Search over share of W replaced by Mo for a target lattice parameter c in W3Si5Ge (Cm)

Search log for W3Si5Ge (Cm): which share of W replaced by Mo gives a lattice parameter c of 9.6754 Å, with a tolerance of 0.0020 Å? Each point is a PBEsol calculation in GPAW 26.7.0. Available settings for the runs: 0, 33.3, 66.7 and 100 %, and no others.

Starting point 66.7 % yields 9.6521 Å.

The value lies below the target. Since one run cannot tell which direction helps, a second is made at 0 %, with 9.6759 Å.

That is within tolerance, so the search stops here.

Exactly 9.6754 Å would correspond to about 1.4 %, interpolated between runs.